Among 9 films with (001) faces, the aim is to find one whose ionisation energy is 5.8 eV, within 0.1 eV. Each candidate is calculated in turn with HSE06@PBE using GPAW 26.7.0. The calculations start from structures that had already been relaxed with PBEsol.

The following values of band gap come from earlier calculations on the candidates.

```
candidate      crystal structure                    film  band gap (eV)
HfO2(001)               P4_2/mnm                   6.4 Å          5.836
ZrO2(001)               P4_2/mnm                   6.5 Å          5.933
Ba2ZrO4(001)              I4/mmm                  20.2 Å          4.184
In2O3(001)                  C2/c                   5.3 Å          3.047
BiPO4(001)                  Cmcm                  14.4 Å          5.328
Mg2PbSe3(001)                  –  9 Å, Mg at the surface          0.851
MgWO4(001)                  P2/c                   4.9 Å          6.318
ZrHfO4(001)                 P2_1                   5.2 Å          4.398
Si(001)                  diamond        21.8 Å, H-capped          1.397
```

Among films with (001) faces, a larger band gap has mostly gone with a higher ionisation energy in earlier results, and the search uses this as a guide. The first candidate is Ba2ZrO4(001), with an ionisation energy of 5.0 eV. To bring the value up, a crystal with a larger band gap is chosen: HfO2(001), at 5.836 eV. It gives 7.7 eV. A linear estimate places the target at a band gap of about 4.673 eV. The nearest candidate still available is ZrHfO4(001), with 4.398 eV, and its result is 5.8 eV. With this result the target is met, and the search among the crystals is complete.